### Tuning the band gap of SiGe5N8 (Pm) by biaxial strain in the (001) plane

The biaxial strain in the (001) plane is sought at which the band gap of SiGe5N8 (Pm) comes to 2.02 eV, to within 0.03 eV. Runs use PBEsol with GPAW. The answer is limited to the computed settings, which are -2.4, -1.2, 0, +1.2 and +2.4 %.

The first run, at 0 %, gives 2.37 eV. This is too high, and one run does not show which way to go, so a second run is made at +1.2 %. It gives 2.22 eV. A straight line through the last two runs reaches the target at about +2.8 %. The nearest available setting, +2.4 %, gives 2.01 eV. The result lies within the tolerance, and the search stops here.

All runs described above are listed below in the order in which they were made.

| strain (%) | band gap (eV) |
|---|---|
| 0 | 2.37 |
| 1.2 | 2.22 |
| 2.4 | 2.01 |